Calculations with GLLB-SC, performed in GPAW, are used to find the pressure that brings the minimum direct gap of Ge2TeSe (R-3m) to 0.52 eV within 0.01 eV. Prior to these calculations, all structures had been relaxed with PBE. Runs can be carried out at 0, 0.5, 1 and 1.5 GPa and at no other settings.

Starting at 0 GPa, the calculation yields 0.63 eV. With the first run placed at the extreme setting and its value too high, all remaining candidates lay on one side. Of these, 0.5 GPa was calculated next and yielded 0.59 eV. A linear estimate from the last two runs places the target at about 1.37 GPa. The calculation is therefore performed at 1.5 GPa, the closest available setting, and yields 0.52 eV. Since the deviation from 0.52 eV is within the tolerance, this setting was accepted and the search was terminated after three runs.